Calculations with PBEsol, carried out in VASP, were used to determine the strain along [0001] under uniaxial stress at which the mean nearest-neighbour distance of K10IN3 (P-6m2) equals 2.8852 Å within 0.0020 Å. The search is restricted to the computed settings, namely 0, +1.2, +2.4 and +3.6 %.

The search begins at +2.4 %, where the result is 2.9099 Å.

As stretching a crystal usually moves its atoms apart, and the value obtained so far was too high, the search continued with 0 %. The result was 2.8852 Å.

As the result falls within the tolerance, the search is complete.